This record asks which of 11 crystals that contain fluorine has a density of 4.22 g/cm³, to within 0.08 g/cm³. The density is calculated for one candidate at a time with PBEsol in VASP 6.6.1. The table below gives the known mean atomic mass for every candidate.

| candidate | structure | mean atomic mass (u) |
|---|---|---|
| AlSnS2F | P4/mmm | 46 |
| SnClF | P4/nmm | 58 |
| Li3AgF4 | Im-3m | 26 |
| LiBiF6 | R-3 | 41 |
| Ca2NF | P-3m1 | 28 |
| K2CrF4 | I4/mmm | 29 |
| ZnCu3F8 | Cmmm | 34 |
| CaFePF | P4/nmm | 36 |
| Li2MnF6 | P-31c | 20 |
| NaNF6 | Fm-3m | 19 |
| Tl3GeF7 | P4/mbm | 74 |

Earlier work on crystals that contain fluorine suggests that their mean atomic masses and densities mostly rise together, a higher mean atomic mass going with a higher density. That guided the selection here.

First candidate: AlSnS2F, 4.54 g/cm³. The value is above the target, so LiBiF6 is chosen for its lower mean atomic mass of 41 u. Its result is 5.02 g/cm³. Contrary to the rule of thumb, LiBiF6 ended up further from the target. Evidently mean atomic mass is not all that counts. The search goes on. To bring the value down, a candidate with a lower mean atomic mass is needed. K2CrF4, whose mean atomic mass is 29 u, gives 3.02 g/cm³. Draw a straight line through the last two results. It reaches the target near a mean atomic mass of 36 u. The closest remaining candidate is CaFePF (36 u), and it gives 4.25 g/cm³. This crystal meets the target within the tolerance, and the search finished after four runs.